### Biaxial strain in the (001) plane as a means to set the static permittivity of GeN2 (Pa-3)

Using the unnamed code with r2SCAN, we search for the biaxial strain in the (001) plane that brings the static permittivity of GeN2 (Pa-3) to 15.07 within 0.05. The accessible settings are restricted to 0, +0.5, +1 and +1.5 %.

Starting at 0 % gives 14.75. An end setting was tried first, and its result fell below the target. Settings on one side are left, so +0.5 % is run next, yielding 15.05. This satisfies the tolerance, and the search is complete after two runs.